Finding the pressure that gives GaFe2 (P6/mmm) the wanted lattice parameter c

Here we search for the pressure that gives GaFe2 (P6/mmm) a lattice parameter c of 2.465 Å, within 0.002 Å. Each run is a calculation with PBEsol in VASP 6.6.1. For this question, the runs are limited to 3, 6, 9 and 12 GPa. Other settings cannot be computed here.

For a start, we try 12 GPa, which gives 2.455 Å.

The value so far is too low. Since pressure usually shortens the lattice parameters, the next run uses 6 GPa, and it gives 2.477 Å.

The linear estimate from the last two runs is about 9.3 GPa. The closest setting we can use is 9 GPa, which gives 2.466 Å.

This is close enough to 2.465 Å: 9 GPa gives 2.466 Å. In total, we made three runs.